### Finding a crystal with a wanted minimum direct gap among sheets that contain tellurium

I searched 14 sheets that contain tellurium for a minimum direct gap of 0.774 eV, allowing 0.050 eV. The calculations were made with PBE+D3(BJ) in the unnamed code, one candidate after another.

The following table gives the mean nearest-neighbour distance of the candidates, taken from earlier calculations.

| candidate | form | mean nearest-neighbour distance (Å) |
|---|---|---|
| Bi2Sb2Te3Se3 | 3 layers | 2.9197 |
| Sb2TeSeS | single layer | 2.7879 |
| In6TeSe2S3 | single layer | 2.6180 |
| As2Te3 | 2 layers | 2.7398 |
| CaAsTe3 | single layer | 2.6976 |
| Bi2Sb4Te7Se2 | 2 layers | 2.9776 |
| Bi3SbTe5Se | 2 layers | 3.0008 |
| GaTeCl | 2 layers | 2.3512 |
| Bi2Sb2Te5S | 3 layers | 2.9389 |
| MoTeSe | 4 layers | 2.5970 |
| BiSb3Te5S | single layer | 2.7739 |
| GaInTeS | turned 180°, S over Ga | 2.5998 |
| Bi2TeSeS | 2 layers | 2.8950 |
| GaInTe2 | 2 layers | 2.6962 |

Among sheets that contain tellurium, a larger mean nearest-neighbour distance has mostly gone together with a smaller minimum direct gap in earlier results, and this guided the search.

The search began with In6TeSe2S3, which gave 1.558 eV. Since this exceeds the target, I turned to a crystal with a larger mean nearest-neighbour distance, namely Bi2TeSeS (2.8950 Å), and obtained 0.773 eV. This is the crystal sought. The search took two runs in total.